# Screening crystals of space group P4/mmm for a chosen value of the maximum zone-centre phonon frequency without LO shift

The task is to find, among 13 crystals of space group P4/mmm, a crystal whose maximum zone-centre phonon frequency without LO shift is 156.7 cm⁻¹ to within 10.0 cm⁻¹. Candidates are computed one by one with PET-MAD-S 1.6 in UPET. The mean atomic mass is already known for every candidate and is listed below.

| candidate | mean atomic mass (u) |
|---|---|
| InBiN2 | 88.0 |
| MgPbS2 | 73.9 |
| VInPb2O6 | 67.6 |
| CsAgClF | 73.8 |
| ZrHfCN | 73.9 |
| BaHfZn2 | 111.6 |
| Sr6CSN2 | 59.8 |
| Sc2AlGaAs4 | 60.8 |
| In2SbP | 95.6 |
| ScInN2 | 46.9 |
| TiNbAl6 | 37.8 |
| Sr6GeSN2 | 65.8 |
| Sr6SiSN2 | 61.4 |

Among crystals of space group P4/mmm, a higher mean atomic mass has mostly gone together with a lower maximum zone-centre phonon frequency without LO shift in earlier results, and we use this to choose.

The first candidate is ScInN2, with a maximum zone-centre phonon frequency without LO shift of 518.4 cm⁻¹. Too high. The next candidate, InBiN2, has a higher mean atomic mass (88.0 u) and gives 233.0 cm⁻¹. A linear estimate based on the last two results suggests a mean atomic mass of about 99.0 u. We therefore calculate In2SbP, whose mean atomic mass of 95.6 u is the nearest remaining, and find 180.9 cm⁻¹. To bring the value down, we pick BaHfZn2, whose mean atomic mass of 111.6 u is higher. This yields 151.7 cm⁻¹. This is the crystal we were looking for, and the search ends here.